# Finding a match for a given effective hole mass in crystals that contain aluminium

Search among 12 crystals that contain aluminium for an effective hole mass of 0.605 mₑ, tolerance 0.060 mₑ. Method: PBEsol in VASP, one candidate per run.

Earlier runs already give the band gap for all candidates. See the table.

```
candidate,structure,band gap (eV)
YAlIn2N4,I-4,1.171
Al2Ga4As5P,P3m1,0.745
AlIn4AsP4,Cm,0.727
Al2InN3,Cc,2.029
Zr2Al2O7,C2/m,3.531
Al2GaIn2As5,Imm2,0.512
Zn2Al3InO8,R-3m,2.740
ScAlGaBiO6,R3,2.934
Al2Hg3S6,R3,1.090
MgAl2SnO6,R32,1.567
LaYAl2O6,Fm-3m,3.048
AlGa2In3P6,Pm,1.106
```

Earlier results on crystals that contain aluminium are used here. In that group, the effective hole mass is mostly larger where the band gap is larger.

The first run is on AlIn4AsP4. It gives 0.147 mₑ. Below target. Next candidate: MgAl2SnO6, whose band gap is larger at 1.567 eV. Result: 0.647 mₑ. This is the crystal in question, and the search is done.